## Looking through crystals that contain phosphorus to match a required effective electron mass

The question was which of 13 crystals that contain phosphorus would reach an effective electron mass of 0.88 mₑ, to within 0.03 mₑ. To answer it, the effective electron mass was calculated for one candidate after another with PBEsol, using VASP. The crystal structures used here had been relaxed beforehand with PBE. The following table gives the minimum direct gap of the candidates, which had been calculated earlier.

\begin{tabular}{lrr}
\hline
candidate & structure & minimum direct gap (eV) \\
\hline
AlGa4In3P8 & Pm & 0.9 \\
Ag3PS4 & I-42m & 1.1 \\
Sn3PO4F3 & R3 & 3.9 \\
Ga3In2P5 & C2 & 1.0 \\
ZnCdP4 & F222 & 1.5 \\
K3PS4 & I-42m & 2.6 \\
Ga2P3H3O9 & P6\_3/m & 5.1 \\
Zr2As3PS12 & Pm & 1.1 \\
AlGa2As2P & P3m1 & 0.7 \\
Al3GaP4 & P-43m & 1.5 \\
Sc2P3H3O9 & P6\_3/m & 4.7 \\
Mg4Cu4AsP3 & P-43m & 0.5 \\
Ga4AsP3 & Amm2 & 1.0 \\
\hline
\end{tabular}

The choice was guided by earlier results for crystals that contain phosphorus, in which a larger minimum direct gap was mostly found together with a larger effective electron mass.

1. The search began with Ag3PS4. Its effective electron mass came out as 0.18 mₑ.
2. Because the result was too low, the search turned to a larger minimum direct gap. K3PS4, with a minimum direct gap of 2.6 eV, gave 0.49 mₑ.
3. From a straight line through the last two results, the target corresponded to a minimum direct gap of about 4.5 eV. Among the candidates left, Sc2P3H3O9 was nearest at 4.7 eV. Its result was 1.88 mₑ.
4. To bring the value down, a candidate with a smaller minimum direct gap was needed. The choice was Sn3PO4F3, at 3.9 eV, and its result was 0.86 mₑ.

This identified the crystal that had been sought, so no more candidates were checked.